Which of 10 crystals that contain cadmium has a minimum direct gap of 1.17 eV, within 0.03 eV? Calculations with vdW-DF-cx in SIESTA 5.4.2 answer this, one candidate at a time. It should be said that the structures were not relaxed in these calculations but had been relaxed beforehand with PBE.

The candidates are listed below together with their mean atomic mass, which is known already.

```
candidate  structure  mean atomic mass (u)
ZnCdSn2O6         R3                 51.12
HfTiCd2O6       I4/m                 54.72
BaCdSbF       P4/nmm                 97.62
HfCd2SnO6       I4/m                 61.80
ZnIn4CdO8      F-43m                 54.65
HfCd2PbO6       I4/m                 70.65
AlInCdO4        Imma                 45.46
MgZn4CdO6         Cm                 41.19
Zn2CdHgS4       P3m1                 71.50
ZrHfCd2O6       I4/m                 59.05
```

Earlier results for crystals that contain cadmium show that those with a higher mean atomic mass mostly have a smaller minimum direct gap. This guides the choice among the candidates.

The search starts with AlInCdO4, and the result is 1.35 eV. Since the result exceeds the target, we turn to a higher mean atomic mass and take HfTiCd2O6, with 54.72 u, which gives 1.43 eV. With HfTiCd2O6 the result moves away from the target rather than towards it. The mean atomic mass is thus not all that matters, though it still guides the further search. Being too high, this points towards a higher mean atomic mass. The candidate Zn2CdHgS4, with a mean atomic mass of 71.50 u, gives 0.72 eV. Taking the last two results as lying on a straight line, one expects the target near a mean atomic mass of 60.86 u. We therefore calculate HfCd2SnO6, whose mean atomic mass of 61.80 u is the closest left, and obtain 1.08 eV. The last two results, read as a straight line, place the target at a mean atomic mass of about 59.38 u. This points to ZrHfCd2O6, the nearest of the remaining candidates at 59.05 u, which gives 1.17 eV. That agrees with 1.17 eV within the tolerance, so this crystal is the one we were looking for.